Targeting a specified density in LaZr3Si4 (Pm) through control of biaxial strain in the (001) plane

This search seeks the biaxial strain in the (001) plane for which LaZr3Si4 (Pm) has a density of 5.55 g/cm³, with a tolerance of 0.01 g/cm³. Each run is an r2SCAN calculation performed in VASP. Calculations are available only at the following settings: -2.25, -1.5, -0.75 and 0 %.

A first calculation is made at −1.5 % and returns 5.64 g/cm³.

So far the value is too high. It is known that stretching a crystal usually lowers its density. The search therefore moves to 0 %, and the result is 5.56 g/cm³. This is within the tolerance around the target, and no further runs are needed. The search required two runs in total.